### The pressure that gives Si3Ge2SnC2 (Cmm2) a chosen lattice parameter b

At which pressure does the lattice parameter b of Si3Ge2SnC2 (Cmm2) reach 7.794 Å? A deviation of 0.010 Å is allowed. The runs use PET-OMat-S in UPET. The settings at which a calculation may be performed are restricted to 0, 2.5, 5 and 7.5 GPa.

The search begins at 2.5 GPa. There the value is 7.754 Å. So far the result was too low. It is known that pressure usually shortens the lattice parameters. That pointed to 0 GPa as the next setting. The run gave 7.816 Å. Between 0 GPa and 2.5 GPa there is no other setting. The target, 7.794 Å, falls between their results. Neither is close enough. The best result is 7.816 Å, from 0 GPa. Interpolating linearly gives an estimate of about 0.9 GPa.